Finding the share of In replaced by Ga that gives In2SbAs (P-4m2) the wanted lattice parameter c

At which share of In replaced by Ga does the lattice parameter c of In2SbAs (P-4m2) reach 5.915 Å, within 0.020 Å? To answer this, we ran r2SCAN calculations in the unnamed code. Runs exist for 0, 25, 50, 75 and 100 % and for no other settings.

The search begins at 0 %, with a result of 6.344 Å. An extreme setting was tried first. The value there is too high. Only one direction is left open. Setting 50 % is run next. It yields 6.161 Å.

Right direction, too small a step. A run further along, at 75 %, comes out at 6.006 Å. A linear estimate from the last two runs points to about 90 %. We use 100 %, the closest setting available, and get 5.909 Å. That counts as a match for the target, and the search ends here after four runs.